We search for the strain along [001] under uniaxial stress that brings the uniaxial stress of ZrO2 (I4_1/amd) to -0.576 GPa ± 0.100 GPa. All runs use PBEsol in VASP 6.6.1. The choice of setting is limited to -1, -0.5, +0.5 and +1 %.

We start at +1 %. The result is 1.250 GPa.
The value so far is too high. Since more stretching needs more tensile stress, the next setting is +0.5 %. It gives 0.625 GPa.
A straight line through the last two runs reaches the target at about -0.46 %. The nearest available setting is -0.5 %. It gives -0.634 GPa.
This lies within the tolerance. The search stops here, after three runs.